Which of 12 crystals that contain tellurium has a minimum direct gap of 4.10 eV, within 0.10 eV? The minimum direct gap is calculated with r2SCAN in VASP 6.6.1, one candidate at a time. Before these calculations, all structures had been relaxed with PBEsol. Known values of the mean atomic mass for all candidates are given below.

\begin{tabular}{lrr}
\hline
candidate & structure & mean atomic mass (u) \\
\hline
TlBiTeSe & R3m & 155 \\
Rb2TeO3 & C2/m & 58 \\
Pb2TeSeO6 & Pm & 72 \\
Pb5TeSe4 & C2/m & 148 \\
Sc2GeTe4 & I-4m2 & 96 \\
Zn4CdTe5 & R3m & 101 \\
Pb3TeSeS & I4mm & 143 \\
RuSbTe & P2\_1/c & 117 \\
GaCuTe2 & I-42d & 97 \\
MgZnCd3Te5 & Cm & 106 \\
Li2YTe2F & Cmmm & 63 \\
ZnAl2Te2Se2 & C2 & 76 \\
\hline
\end{tabular}

Earlier data on crystals that contain tellurium show that the minimum direct gap is mostly smaller where the mean atomic mass is higher. This holds for crystals that contain tellurium and directs the search. A first calculation for Pb3TeSeS yields 0.54 eV. The result falls short of the target. Rb2TeO3, whose mean atomic mass is lower at 58 u, follows and gives 4.03 eV. This crystal meets the target of 4.10 eV, so the search stops here.